# Biaxial strain in the (100) plane and the volume per atom of MnFe2Ni3 (Pmmm)

This section asks one question. What biaxial strain in the (100) plane gives MnFe2Ni3 (Pmmm) a volume per atom of 11.10 Å³, within 0.04 Å³? Runs with PET-OMat-S in UPET settle it. The calculations can be done at -3.6, -2.4, -1.2 and 0 % only.

First, a run at 0 %. It gives 11.40 Å³.

The current result is too high. Because stretching a crystal usually gives it more volume, the search turned to -1.2 %, which gave 11.19 Å³.

The last step went the right way but not far enough. So the next run is at -3.6 %, further on. It gives 10.53 Å³.

The runs at -3.6 % and -1.2 % bracket the target. So we try -2.4 %, which lies between them. The result is 10.98 Å³.

The search stops here with no match. The results for -2.4 % and -1.2 % enclose the target of 11.10 Å³, but neither is close enough. Of the two, -1.2 % is closer, with 11.19 Å³. A linear estimate puts the target at about -1.7 %.

The table below lists all runs in the order they were made.

| strain (%) | volume per atom (Å³) |
|---|---|
| 0 | 11.40 |
| -1.2 | 11.19 |
| -3.6 | 10.53 |
| -2.4 | 10.98 |